**Transverse strain of Ge2N2O (Imm2) as a function of strain along [010] under uniaxial stress**

At which strain along [010] under uniaxial stress does the transverse strain of Ge2N2O (Imm2) reach −0.6 %, within 0.1 %? This is determined by calculations with PBE+D3 in CP2K. No settings other than -3, -1.5, +1.5 and +3 % were considered in the calculations.

First, a run at +1.5 % is performed, giving −0.3 %. The next run used +3 %, which gave −0.6 %. This setting was chosen on the side indicated by physics, since a crystal that is stretched in one direction usually shrinks across it and the preceding value was too high. This value lies within the tolerance, so the search was concluded after two runs.